# Finding the strain along [100] under uniaxial stress at which ZrGeO4 (Cmmm) reaches a target volume per atom

We look for the strain along [100] under uniaxial stress that brings the volume per atom of ZrGeO4 (Cmmm) to 10.877 Å³ (tolerance 0.010 Å³), using LDA in CP2K. Runs are possible only at 0, +1, +2 and +3 %.

We start at 0 % and get 10.820 Å³. The current result is too low. It is known that stretching a crystal usually gives it more volume. This points to +2 %, which gives 10.947 Å³. A linear estimate places the target at about +0.9 %. Since +1 % is the nearest available setting, the next run uses it and gives 10.882 Å³. The result is close enough to the target of 10.877 Å³. The search stops here.

This table collects the runs described above and keeps their original order.

\begin{tabular}{lr}
\hline
strain (\%) & volume per atom (Å³) \\
\hline
0 & 10.820 \\
2 & 10.947 \\
1 & 10.882 \\
\hline
\end{tabular}